**Determination of the share of Se replaced by S at which Rb2Se (antifluorite) attains a specified density**

The aim is a density of 3.199 g/cm³ (tolerance 0.020 g/cm³) for Rb2Se (antifluorite), to be reached by adjusting the share of Se replaced by S. All runs are carried out with UPET at the PET-MAD-S 1.6+D3(BJ) level. Calculations are available only at the settings 0, 25, 50, 75 and 100 %.

The search is begun at 100 %, where 2.960 g/cm³ is found. At the outermost setting used in the first run, the value came out too low, which leaves only the settings on one side. Of these, 75 % is taken next and gives 3.050 g/cm³.

A linear estimate from the last two results places the target near 34 %. The closest setting available is 25 %, which yields 3.211 g/cm³. The result agrees with the target, 3.199 g/cm³, to within the tolerance. The search is therefore stopped.